### Adjustment of biaxial strain in the (111) plane to a target volume per atom in SrTiO3 (cubic perovskite)

For SrTiO3 (cubic perovskite), the biaxial strain in the (111) plane is sought at which the volume per atom equals 11.367 Å³ within a tolerance of 0.020 Å³. The calculations use PBEsol in VASP 6.6.1. At settings other than -3, -2, -1 and 0 %, no runs could be done.

A first run is made at 0 %. It gives 11.826 Å³.

It is known that stretching a crystal usually gives it more volume. With the current value too high, the search therefore moves to −2 %, where the result is 11.513 Å³.

Drawing a straight line through the two most recent results gives an estimate of about −2.9 %. At the nearest available setting, −3 %, the value is 11.361 Å³.

With this value the tolerance is met, and the search is complete.